Using PBEsol in VASP, we search for the share of Co replaced by Ni at which the net spin moment per atom of CoRh (WC type) equals 0.937 μB within 0.030 μB. You can only run the calculation at the following settings: 0, 33.3, 66.7 and 100 %.

The first run, at 100 %, gives 0.718 μB.

With 66.7 %, the next run gives 0.884 μB. This is the only direction left, because the first run used the last setting at one end of the range and its value was too low.

We are closer now, but still short of the target. Going further to 33.3 % gives 1.021 μB.

The target of 0.937 μB sits between the results for 33.3 % and 66.7 %, but no setting lies between these two, and neither result is within the tolerance. The closest is 66.7 %, with 0.884 μB. A straight line through both results hits the target at about 54 %.